### How I picked one of the crystals that contain silver for its elastic constant C13

I searched 10 crystals that contain silver for an elastic constant C13 of 42.9 GPa, with a tolerance of 3.0 GPa, calculating one candidate at a time with PET-OMAD-S in UPET. The table below lists the formation energy of every candidate, as known from earlier calculations.

```json
[
  {"candidate": "InCuAgPd", "structure": "P3m1", "formation energy (eV/atom)": 0.0048},
  {"candidate": "Mg3Ag2P2S", "structure": "P4/mmm", "formation energy (eV/atom)": -0.5170},
  {"candidate": "AgAu", "structure": "P4/mmm", "formation energy (eV/atom)": -0.0580},
  {"candidate": "Ag6AsP", "structure": "P4/mmm", "formation energy (eV/atom)": 0.1240},
  {"candidate": "MgAg2SnS4", "structure": "I-4", "formation energy (eV/atom)": -0.5506},
  {"candidate": "Ag3BrCl2", "structure": "I4/mmm", "formation energy (eV/atom)": -0.3981},
  {"candidate": "SrZn2Ag2", "structure": "I4/mmm", "formation energy (eV/atom)": -0.2034},
  {"candidate": "Ca4Ag2PbBi", "structure": "R-3m", "formation energy (eV/atom)": -0.5613},
  {"candidate": "HfAgSn", "structure": "P-62m", "formation energy (eV/atom)": -0.1806},
  {"candidate": "AgPtRh3", "structure": "R3m", "formation energy (eV/atom)": 0.0959}
]
```

For crystals that contain silver, earlier results show that those with a higher formation energy mostly have a higher elastic constant C13, so I used that to guide the choice.

For SrZn2Ag2, my first candidate, the elastic constant C13 is 57.4 GPa. Since the value is too high, the next choice is Ag3BrCl2, whose formation energy is lower at -0.3981 eV/atom. The result is 42.9 GPa. This crystal is the one I was searching for.